## Screening crystals of space group P6_3mc for a target band gap

Which of 11 crystals of space group P6_3mc has a band gap of 2.3 eV, within 0.1 eV? The band gap is calculated with PBEsol in PySCF, one candidate at a time. The structures used here are those relaxed with r2SCAN.

The mean atomic mass of each candidate is already known:

```
candidate  mean atomic mass (u)
Si2PbC3                   49.90
Cd3TeSe2                 103.80
GeSn3C2                   75.46
Si2GeC3                   27.47
GeC                       42.32
YAuGe                    119.50
SiC                       20.05
Cd2SeS                    83.96
YAuSn                    134.86
Si2SnC3                   35.15
H4NF                       6.17
```

Earlier results for crystals of space group P6_3mc show that a higher mean atomic mass mostly goes with a smaller band gap. This guides the choice among the candidates.

1. Si2GeC3 comes first and gives 1.8 eV.
2. This is too low, so a crystal with a lower mean atomic mass comes next: SiC, with 20.05 u. It gives 2.3 eV.

The result is within the tolerance, and this crystal is the one sought.